At which biaxial strain in the (0001) plane does BN (P6_3/mmc) have a maximum zone-centre phonon frequency without LO shift of 1343.8 cm⁻¹, within 6.0 cm⁻¹? We answer this question with rev-vdW-DF2 calculations in VASP 6.6.1. The calculations are possible at -2.25, -1.5, -0.75 and 0 % and at no other setting.

At −2.25 %, our first run yields 1473.7 cm⁻¹.

I start at one end of the range, and the result is too high. This leaves settings on one side only. With −0.75 %, the value becomes 1387.4 cm⁻¹.

A straight line through the last two runs reaches the target at about +0.01 %. The nearest available setting is 0 %, which gives 1345.7 cm⁻¹.

The search stops here, with three runs in total, because this value matches 1343.8 cm⁻¹ closely enough.